At what biaxial strain in the (0001) plane does MoSn2 (P6_222) reach a volume per atom of 19.522 Å³, within 0.040 Å³? Calculations with PBEsol in the unnamed plane-wave code can answer that, as follows. The set of settings is fixed at -1.6, -0.8, 0, +0.8 and +1.6 %, and runs outside that set are not possible.

At 0 % the result is 19.123 Å³.

So far the result is too low, and because stretching a crystal usually gives it more volume, the search moves to +0.8 %. That run gives 19.334 Å³.

Drawing a straight line through the last two points puts the target near +1.51 %. I used +1.6 %, the closest available setting, and got 19.546 Å³.

That falls within the tolerance around the target, which ends the search.